Which of these 10 crystals that contain hafnium has a maximum zone-centre phonon frequency without LO shift of 233.2 cm⁻¹, within 20.0 cm⁻¹? To answer that, the candidates were calculated one at a time with PET-OMat-S in UPET 0.3.1.

Earlier calculations give the volume per atom for every candidate, listed here:

| candidate | structure | volume per atom (Å³) |
|---|---|---|
| Zr3HfN4 | R-3m | 12.02 |
| HfTi3Si2Ge2 | Pmmm | 16.26 |
| HfTaSi4 | F222 | 15.42 |
| HfW5Si9 | Fmm2 | 14.40 |
| HfIn | CsCl type | 22.02 |
| Hf3Ga2 | P4/mbm | 19.39 |
| HfWTe8 | P422 | 30.30 |
| HfO2 | rutile | 12.70 |
| HfTiB2 | Pmn2_1 | 11.86 |
| MgHfSe3 | R-3 | 24.32 |

Among crystals that contain hafnium, a larger volume per atom has mostly gone with a lower maximum zone-centre phonon frequency without LO shift in earlier results. I used that to guide the choice.

I started with HfW5Si9, which gives 403.3 cm⁻¹.

That is too high, so the next candidate should have a larger volume per atom: Hf3Ga2, with a volume per atom of 19.39 Å³. It gives 243.7 cm⁻¹.

This crystal is the answer, since its result is within the tolerance of the target.